A screen of crystals of space group I-42d by lattice parameter a

Which of 10 crystals of space group I-42d has a lattice parameter a of 5.407 Å, within 0.030 Å? This is answered by calculating the lattice parameter a of one candidate at a time, with SevenNet-l3i5+D3(BJ) in SevenNet 0.13.0. Below, the candidates are listed with their mean atomic mass, which did not need to be calculated for the search.

| candidate | mean atomic mass (u) |
|---|---|
| LiGaS2 | 35.2 |
| AlAgTe2 | 97.5 |
| SnS2 | 60.9 |
| CuInS2 | 60.6 |
| SnSe2 | 92.2 |
| CdGeAs2 | 83.7 |
| ZnGeP2 | 50.0 |
| SnTe2 | 124.6 |
| GaAgSe2 | 83.9 |
| InAlSb2 | 96.3 |

Earlier results for crystals of space group I-42d show that those with a higher mean atomic mass mostly have a larger lattice parameter a. This guides the choice of candidates.

The first candidate is CdGeAs2, and its lattice parameter a comes out as 5.986 Å. Too high, so the next choice is ZnGeP2, whose mean atomic mass is lower (50.0 u). The result is 5.427 Å. The search stops here, since this crystal is the one that was looked for.